Which of 14 crystals that contain cadmium attains a bulk modulus of 58 GPa, within a tolerance of 2 GPa? Candidates are calculated in turn, at the PBEsol level in the unnamed plane-wave code.

Earlier calculations give the formation energy of each candidate, as listed in the table below.

<table>
<tr><th>candidate</th><th>structure</th><th>formation energy (eV/atom)</th></tr>
<tr><td>CdAg2SnTe4</td><td>I-42m</td><td>-0.16</td></tr>
<tr><td>ZnBeCdTe3</td><td>Cc</td><td>-0.36</td></tr>
<tr><td>CdP4</td><td>P2_1/c</td><td>-0.08</td></tr>
<tr><td>Cd4Hg2SeS5</td><td>P3m1</td><td>-0.48</td></tr>
<tr><td>ZnCd3HgS5</td><td>Cm</td><td>-0.58</td></tr>
<tr><td>YCdPd</td><td>P-62m</td><td>-0.70</td></tr>
<tr><td>Zn3CdAs8</td><td>C222</td><td>-0.05</td></tr>
<tr><td>Ti2ZnCdO6</td><td>R3</td><td>-2.39</td></tr>
<tr><td>CdS</td><td>rock salt</td><td>-0.56</td></tr>
<tr><td>Zn5CdTe5Se</td><td>P3m1</td><td>-0.41</td></tr>
<tr><td>SrZnCdAs2</td><td>P3m1</td><td>-0.61</td></tr>
<tr><td>Mg2Cd2Te3S</td><td>Cm</td><td>-0.70</td></tr>
<tr><td>Zn2CdTe2Se</td><td>Cm</td><td>-0.46</td></tr>
<tr><td>SrCd2O3</td><td>Immm</td><td>-1.59</td></tr>
</table>

In earlier results for crystals that contain cadmium, the formation energies and bulk moduli have mostly moved in opposite directions, a higher formation energy usually meaning a lower bulk modulus. The selection follows this pattern.

The first candidate is ZnBeCdTe3, whose bulk modulus comes out at 50 GPa. The next candidate, Cd4Hg2SeS5, has a lower formation energy, namely -0.48 eV/atom, since the last result was too low. Its value is 59 GPa. This is the crystal that was sought, and the search ends after two runs.